**Finding the biaxial strain in the (0001) plane that gives Sb (R-3m) a target in-plane stress**

I searched for the biaxial strain in the (0001) plane that gives Sb (R-3m) an in-plane stress of 1.026 GPa, accepting a deviation of 0.100 GPa. All runs used PBEsol with VASP. Calculations can only be run at the following settings: -1, -0.5, +0.5 and +1 %.

At +0.5 %, the calculation gives 0.502 GPa. Because more stretching needs more tensile stress, and the current value is too low, the appropriate next step is +1 %. The run there gives 0.988 GPa. This meets the target within the tolerance. The search is complete after two runs.